This search sought the strain along [11-20] under uniaxial stress giving AlCuO2 (R-3m) a lattice thermal conductivity at 300 K of 42.4 W/(m K), within 0.3 W/(m K). All runs used PET-OMAD-S with UPET 0.3.1. Runs were possible only at -0.75, 0, +0.75 and +1.5 %.

At 0 %, the first run gave 46.1 W/(m K).

Too high, but one point did not fix the direction. A second run at +1.5 % gave 42.4 W/(m K).

The tolerance was met at this point, and the search for 42.4 W/(m K) was complete.